At which strain along [001] under uniaxial stress does the Fermi velocity of NiAg (P4/mmm) come to 3.398 ×10⁵ m/s, within 0.020 ×10⁵ m/s? Calculations with r2SCAN in VASP are used to answer this. All structures were relaxed with PBEsol before these calculations. Runs can be performed at -2.4, -1.2, 0, +1.2 and +2.4 %, and at no other setting.

Starting at +2.4 %, the calculation returns 3.604 ×10⁵ m/s.
The first run used the extreme setting at one end of the available range, and its value was already too high. Only settings on one side of it could therefore bring the value down, and the next run used 0 %, which gave 3.506 ×10⁵ m/s.
A linear estimate based on the last two runs points to about -2.6 %, and the nearest available setting, -2.4 %, yields 3.347 ×10⁵ m/s.
Linear estimation from the last two runs places the target near -1.6 %. The closest available setting, -1.2 %, gives 3.431 ×10⁵ m/s.
Neither -2.4 % nor -1.2 % gives a result within the tolerance of the target value, although the target of 3.398 ×10⁵ m/s lies between their results and no setting lies between them. The best available result is 3.431 ×10⁵ m/s, at -1.2 %. By linear interpolation, the target would be reached near -1.7 %.